The question is which of 11 crystals that contain indium has a minimum direct gap of 1.063 eV, to within 0.200 eV. The minimum direct gap is calculated for one candidate at a time with the unnamed plane-wave code at the HSE06 level. The calculations start from structures that had been relaxed with PBE.

Each candidate's mean atomic mass is known from the outset and appears in the table that follows.

| candidate | mean atomic mass (u) |
|---|---|
| Sc3InO6 (R-3) | 34.6 |
| AlGaIn2N4 (P3m1) | 47.8 |
| ScZn4InO7 (P6_3/mmc) | 41.0 |
| ScInCu2O4 (P-3m1) | 43.9 |
| Sc2GaInO6 (Cm) | 37.0 |
| InB3O6 (C2) | 24.3 |
| Sc4Al3InN8 (C2/m) | 30.5 |
| Al2GaInSb4 (P-4m2) | 90.7 |
| Sc2InN3 (Immm) | 41.1 |
| Sc3GaIn2N6 (C2/m) | 43.2 |
| ScAl2InO6 (P2_1/c) | 31.0 |

The choice is guided by earlier results for crystals that contain indium, in which the minimum direct gap is mostly smaller where the mean atomic mass is higher.

1. The calculation for Sc3InO6, the first candidate, yields 5.490 eV.
2. This is too high, so a crystal with a higher mean atomic mass is taken next: Al2GaInSb4, whose mean atomic mass is 90.7 u. It gives 0.977 eV.

As the value lies within the tolerance of the target, this crystal is the one sought, found after two runs.